Selecting a crystal by band gap from crystals that contain gallium

Among 11 crystals that contain gallium, which one reaches a band gap of 1.303 eV within 0.100 eV? HSE06@PBE calculations in GPAW 26.7.0 test one candidate at a time. All structures come from an earlier relaxation with r2SCAN.

Known values of the mean atomic mass for all candidates:

```json
[
  {"candidate": "CsGaS2", "structure": "C2/c", "mean atomic mass (u)": 66.7},
  {"candidate": "GaInP2", "structure": "R3m", "mean atomic mass (u)": 61.6},
  {"candidate": "Y5GaN6", "structure": "Amm2", "mean atomic mass (u)": 49.9},
  {"candidate": "GaAg2BiO4", "structure": "P-3m1", "mean atomic mass (u)": 69.8},
  {"candidate": "Al5GaAs2P4", "structure": "Cm", "mean atomic mass (u)": 39.9},
  {"candidate": "Al2GaAs2P", "structure": "Imm2", "mean atomic mass (u)": 50.8},
  {"candidate": "GaAl3N4", "structure": "P-4m2", "mean atomic mass (u)": 25.8},
  {"candidate": "AlGa4InP6", "structure": "P3m1", "mean atomic mass (u)": 50.5},
  {"candidate": "AlGa2InAs4", "structure": "Cm", "mean atomic mass (u)": 72.6},
  {"candidate": "Al2Ga3InAs6", "structure": "Pm", "mean atomic mass (u)": 69.0},
  {"candidate": "AlGa2In2As5", "structure": "Cm", "mean atomic mass (u)": 77.1}
]
```

Among crystals that contain gallium, a higher mean atomic mass has mostly gone with a smaller band gap in earlier results, and the search uses this as a guide. The search starts with Al5GaAs2P4, which gives 2.282 eV. The result is too high. A crystal with a higher mean atomic mass follows, Al2GaAs2P at 50.8 u, and gives 2.116 eV. Too high, so the search moves to a higher mean atomic mass. The choice is GaInP2, with 61.6 u, which gives 1.398 eV. This is the crystal that was looked for, and the search stops here.